Using PBE in the unnamed plane-wave code, I search for the share of As replaced by P that gives GaAlAs2 (P-4m2) a volume per atom of 22.188 Å³, with a tolerance of 0.100 Å³. In this workflow I am limited to the settings 0, 25, 50, 75 and 100 %.

I start at 0 %, which gives 23.605 Å³. Because the first run, at the end of the range, gave a value that was too high, I could only move in one direction. I chose 50 % and obtained 22.182 Å³. With that, the target is met and no further runs are needed. If I interpolate between the runs, exactly 22.188 Å³ corresponds to roughly 49.8 %.